At which pressure does the Fermi velocity of Sn (bcc) reach 15.861 ×10⁵ m/s, within 0.040 ×10⁵ m/s? Calculations with r2SCAN in GPAW 26.7.0 answer this. Runs are possible only at 0, 1.5, 3 and 4.5 GPa.

The search begins at 0 GPa, which gives 15.537 ×10⁵ m/s. The first run used an end setting. Its result is too low. So the remaining candidates all lie on one side. The run at 1.5 GPa comes next. It yields 15.881 ×10⁵ m/s. This meets the target of 15.861 ×10⁵ m/s. The search took two runs.